# Tuning of La2SnS2N2 (P-6m2) toward a target mean nearest-neighbour distance by means of the pressure

For La2SnS2N2 (P-6m2), the pressure is sought at which a mean nearest-neighbour distance of 2.4994 Å is obtained, with a tolerance of 0.0020 Å. All runs were carried out with revPBE+D3(BJ) in SIESTA. The settings accessible to the calculations are restricted to 0, 1, 2 and 3 GPa.

Starting at 0 GPa, the calculation yields 2.5090 Å.

Because pressure usually brings the atoms closer together, and the current value is too high, the search was moved to 2 GPa. There, 2.4881 Å was obtained.

The straight line through the two latest values crosses the target at roughly 0.9 GPa. Accordingly, 1 GPa is chosen as the nearest available setting, and 2.4982 Å is obtained.

This result meets the target within the tolerance. The search was accordingly concluded, three runs having been made in all.